### Finding the biaxial strain in the (001) plane that gives BaCu2O2 (I4_1/amd) the minimum direct gap we want

This example shows how to search for the biaxial strain in the (001) plane that brings the minimum direct gap of BaCu2O2 (I4_1/amd) to 1.47 eV, within 0.01 eV. Each run is an r2SCAN calculation in GPAW. We are limited to a fixed set of settings here, namely 0, +1, +2 and +3 %, so no other values can be chosen.

Our first calculation is at +1 %. The result is 1.55 eV. That is too high, and a single run cannot tell us which way to go, so we make a second run at +3 %. It gives 1.38 eV. If we draw a straight line through the last two results, it meets the target at roughly +1.9 %. We therefore run at +2 %, the closest available setting, and get 1.47 eV. This lies within the tolerance, so the search is finished after three runs.